Which of 10 crystals that contain silver has a Debye temperature of 216.5 K, within 8.0 K? I calculate the Debye temperature one candidate at a time with PBEsol in the unnamed plane-wave code.

The table below lists the volume per atom of every candidate, taken from earlier calculations.

```
candidate    structure  volume per atom (Å³)
InCdAgSe3           Cm                  27.6
NiAgRu2         I4/mmm                  13.4
Al2NiAg        Heusler                  13.7
CuAgHgSnSe4        I-4                  25.7
Cu5Ag3          I4/mmm                  13.4
Na2In3AgS6        C2/m                  20.1
BeAgN           P2_1/c                  11.5
Zn2AlAgSO3          Cm                  13.7
AlGa2Ag3O6        C2/m                  11.6
AgPtMo2           Pmm2                  15.2
```

I rely on a trend from earlier results for crystals that contain silver: those whose volume per atom is larger mostly have a Debye temperature that is lower.

I start with CuAgHgSnSe4, which gives 183.0 K. The result is below the target. Next is AgPtMo2, whose volume per atom is smaller at 15.2 Å³. It gives 367.0 K. That is too high, so I turn to a crystal with a larger volume per atom: Na2In3AgS6, at 20.1 Å³. It gives 305.8 K. Search ended without a match. The results and the guiding rule point to a volume per atom between 20.1 Å³ and 25.7 Å³, but none of the remaining candidates falls in that interval. Closest result: CuAgHgSnSe4, with 183.0 K.